## Worked example: the biaxial strain in the (0001) plane at which MoP (WC type) reaches a given Fermi velocity

At what biaxial strain in the (0001) plane does the Fermi velocity of MoP (WC type) reach 6.228 ×10⁵ m/s, to within 0.030 ×10⁵ m/s? We answer this with calculations using WC in Quantum ESPRESSO. The calculations can be carried out only at the following settings: -2.4, -1.6, -0.8 and 0 %.

The first run, at -0.8 %, gives 6.467 ×10⁵ m/s. Since the result is too high and its trend is not yet known, a second calculation is carried out at -1.6 %, giving 6.670 ×10⁵ m/s. From a linear estimate, about +0.14 % should hit the target. The closest available setting is 0 %, and its result is 6.242 ×10⁵ m/s. The value is now close enough to 6.228 ×10⁵ m/s, and no further runs are needed.

Below, the runs just described are set out in the order in which they were carried out.

| strain (%) | mean Fermi velocity (×10⁵ m/s) |
|---|---|
| -0.8 | 6.467 |
| -1.6 | 6.670 |
| 0 | 6.242 |